**Target volume per atom for Pd2As (Cmc2_1): search over biaxial strain in the (001) plane**

The aim is to find the biaxial strain in the (001) plane at which the volume per atom of Pd2As (Cmc2_1) reaches 15.53 Å³, within 0.02 Å³. This is determined by calculations with r2SCAN in VASP 6.6.1. Calculations are available only at the following settings: -3.6, -2.4, -1.2 and 0 %.

At −3.6 %, the first run yields 15.28 Å³.

It is known that stretching a crystal usually gives it more volume. As the value was too low, the search moved to −2.4 %, and the result was 15.39 Å³.

Linear estimation from the last two runs places the target near −0.9 %. The closest available setting, −1.2 %, gives 15.53 Å³.

This is within the tolerance, and the search was stopped after three runs.